## Finding the pressure that gives Si (diamond) the volume per atom we want

For Si (diamond), we look for the pressure that brings the volume per atom to 20.094 Å³, within 0.040 Å³. Each run uses PBE in VASP. Here the calculations cover 0, 1, 2 and 3 GPa and no other settings.

We start at 0 GPa and get 20.438 Å³. Right now we are too high. Here the physics helps: pressure lowers the volume per atom. That points us to 2 GPa, which gives 20.004 Å³.

With the target trapped between 0 GPa and 2 GPa, we run 1 GPa next, which gives 20.214 Å³. The target of 20.094 Å³ falls between the results for 1 GPa and 2 GPa, two neighbouring settings, but neither result lands within the tolerance. The closer one is 2 GPa, at 20.004 Å³. If we draw a straight line between the two results, it reaches 20.094 Å³ at about 1.6 GPa.